We look for the pressure that brings the volume per atom of ZrTe (Pnma) to 24.026 Å³, allowing a tolerance of 0.030 Å³. The calculations use MACE-MPA-0 in MACE 0.3.16. Calculations are available only at 0, 1, 2 and 3 GPa, so the answer has to be one of these settings.

A first calculation at 3 GPa yields 23.809 Å³. The value so far is too low. Since pressure lowers the volume per atom, the next setting to try is 1 GPa, which gives 24.259 Å³. Fitting a straight line to the last two runs puts the target at about 2.0 GPa. We take 2 GPa, as close as we can get, and find 24.028 Å³. That is close enough to 24.026 Å³, and the search stops after three runs.

The runs described above are listed below in the order in which they were carried out.

```
pressure (GPa)  volume per atom (Å³)
3                             23.809
1                             24.259
2                             24.028
```